### Matching a wanted electronic permittivity within a set of crystals that contain zinc

We look for an electronic permittivity of 4.295, within 0.100, among 11 crystals that contain zinc. Each candidate is calculated separately. The method is HLE16, the program VASP. The structures used here come from an earlier relaxation with r2SCAN.

The minimum direct gap of every candidate is known from earlier calculations. Here they are.

| candidate | structure | minimum direct gap (eV) |
|---|---|---|
| Ca2ZnWO6 | I4/m | 3.2 |
| Zn3CdSeS3 | P3m1 | 2.8 |
| ZnGeP2 | I-42d | 1.8 |
| ZnSe | zinc blende | 2.6 |
| Mg3ZnS4 | P-43m | 4.5 |
| Ba2ZnWO6 | Fm-3m | 3.0 |
| Zn3HgSeS3 | P3m1 | 2.1 |
| Mg3ZnTe4 | P-43m | 2.8 |
| Sr2ZnWO6 | I4/m | 3.2 |
| Mg3ZnSe4 | P-43m | 3.5 |
| ZnTe | zinc blende | 2.1 |

Earlier results for crystals that contain zinc show a pattern. Those with a larger minimum direct gap mostly have a lower electronic permittivity. We use this to choose the next candidate.

We start with Zn3HgSeS3. The result is 5.061. Too high. We need a larger minimum direct gap, so we take ZnSe (2.6 eV). It gives 5.123. The rule of thumb did not work for ZnSe. Its result lies further from the target. The minimum direct gap is only part of the story. We go on. With the result above the target, the search moved to Ca2ZnWO6, whose minimum direct gap is larger at 3.2 eV, and obtained 4.264. This is the crystal we want. It took three runs to find it.